Identification of a crystal with a given surface energy among films that contain lithium

The search concerned 11 films that contain lithium. A surface energy of 1.10 J/m², with a tolerance of 0.08 J/m², was to be found, and the candidates were calculated one at a time at the r2SCAN level with VASP. The mean nearest-neighbour distance of each candidate is known from earlier calculations and is listed below.

| candidate | crystal structure | film | mean nearest-neighbour distance (Å) |
|---|---|---|---|
| LiC(100) | Immm | 5.4 Å | 1.71 |
| Li2S(111) | antifluorite | 6.6 Å | 2.43 |
| LiC6(10-10) | P6/mmm | 3.7 Å | 1.46 |
| LiGaPb2O6(10-10) | P-31m | 4.7 Å | 1.98 |
| LiHg(110) | CsCl type | 4.6 Å | 2.90 |
| LiTaO2(11-20) | P6_3/mmc | 4.3 Å | 1.93 |
| LiCdPtSn(110) | F-43m | 9.2 Å | 2.77 |
| LiIn(110) | CsCl type | 4.7 Å | 2.98 |
| CaLiN(010) | Pnma | 7.3 Å | 2.07 |
| Li5AlO4(010) | Pmmn | 9.6 Å | 1.82 |
| Li2InNi(110) | F-43m | 4.3 Å | 2.54 |

For films that contain lithium, it was found earlier that the surface energy is mostly lower where the mean nearest-neighbour distance is larger. This trend is used in selecting candidates. The search was started with LiGaPb2O6(10-10). Its surface energy was found to be 1.46 J/m². The value exceeds the target. Accordingly, CaLiN(010), whose mean nearest-neighbour distance is larger at 2.07 Å, was calculated next and yielded 1.08 J/m². The target of 1.10 J/m² is thus met within the tolerance, and the search is concluded after two runs.